### Finding the biaxial strain in the (100) plane at which Ta2NbCN2 (Pm) reaches a target density

Using the unnamed code with PBE, the search determines the biaxial strain in the (100) plane at which the density of Ta2NbCN2 (Pm) equals 11.2 g/cm³, within a tolerance of 0.1 g/cm³. The available settings are -1.5, 0, +1.5 and +3 %, and runs at any other setting are not possible.

A first calculation at 0 % yields 11.6 g/cm³. The latest result is too high. The next setting is taken from the side indicated by the fact that stretching a crystal usually lowers its density, so the search proceeds to +3 %, where the value is 11.2 g/cm³. This meets the target within the allowed tolerance, and the search ends with two runs in total.